Here we search for the thickness of a hydrogen-capped film with (111) faces that gives Si (diamond) an ionisation energy of 4.987 eV, with a tolerance of 0.006 eV, by running r2SCAN calculations in VASP. The geometry of each crystal comes from an earlier relaxation with PBE, a separate method. Runs are available at 9.5, 12.6, 15.8 and 18.9 Å and at no other settings.

A first calculation at 15.8 Å yields 4.900 eV. Since the value is too low and one run gives no direction, we probe at 12.6 Å. This gives 4.934 eV. That was a step the right way but too small. Going on to 9.5 Å gives 4.991 eV. This result is close enough to the target, so the search stops after three runs.